Finding the share of Hf replaced by Zr that gives Hf2VRe3 (P6_3/mmc) its target volume per atom

This memo tracks a search: for Hf2VRe3 (P6_3/mmc), what share of Hf replaced by Zr brings the volume per atom to 17.41 Å³ within 0.01 Å³? Each run uses SevenNet-l3i5 in SevenNet. Keep in mind that the calculations can only be done at 0, 25, 50, 75 and 100 %.

The first run, at 25 %, gives 17.23 Å³.

Since the result is too low and a single run gives no direction, we add a run at 75 %, which gives 17.35 Å³.

The straight line through the two most recent runs hits the target around 100 %. At 100 %, the nearest available setting, we get 17.41 Å³.

Good enough: it is inside the tolerance band around 17.41 Å³, so no further runs are needed.